**The elastic constant C13 of crystals of space group P-62m compared with a target value**

Among 11 crystals of space group P-62m, a crystal with an elastic constant C13 of 167 GPa, within 7 GPa, is sought. Calculations with r2SCAN in the unnamed code are carried out for one candidate after another.

The following table lists the candidates together with their formation energy, taken from earlier calculations.

| candidate | formation energy (eV/atom) |
|---|---|
| ThRb2F6 | -3.8801 |
| Fe6Ge2C | 0.0757 |
| BaCl2 | -2.9461 |
| ThNa2F6 | -3.8355 |
| ThK2F6 | -3.8950 |
| ThCs2F6 | -3.8700 |
| TaW2N3 | -0.5523 |
| TaMo2N3 | -0.7171 |
| Ta2VN3 | -1.3071 |
| Ta2WN3 | -0.9982 |
| TaN | -1.3547 |

The choice was guided by earlier results for crystals of space group P-62m, in which the elastic constant C13 is mostly higher where the formation energy is higher. For the first candidate, ThCs2F6, a value of 22 GPa is found. Since the value is too low, a candidate with a higher formation energy is chosen. Ta2VN3 (-1.3071 eV/atom) gives 165 GPa. The target of 167 GPa is matched within the tolerance by this crystal, and the search was closed after two runs.